Target: a density of 2.609 g/cm³, within 0.200 g/cm³. Candidates: 9 crystals of three elements. Each is calculated in turn with PBE, using GPAW 26.7.0. Known beforehand is the mean atomic mass of every candidate:

| candidate | structure | mean atomic mass (u) |
|---|---|---|
| TaMo3As4 | Cmc2_1 | 96.06 |
| HgSnSe2 | R-3m | 119.31 |
| BaPbTe2 | P4/mmm | 149.93 |
| Mn2ZnSe4 | spinel | 70.16 |
| Na4BrF3 | Pm-3m | 28.61 |
| AlIn3P4 | Cm | 61.92 |
| CoPd2Si6 | Immm | 48.92 |
| Zr3GeO8 | I-42m | 39.52 |
| GePb3C2 | P3m1 | 119.71 |

Earlier results for crystals of three elements show that those with a higher mean atomic mass mostly have a higher density. This guides the choice.

First candidate: AlIn3P4, with 4.145 g/cm³. The value exceeds the target, so the choice moves to a lower mean atomic mass. Na4BrF3 (28.61 u) gives 2.686 g/cm³. This matches the target of 2.609 g/cm³, so this crystal is the one sought. The search ends after two runs.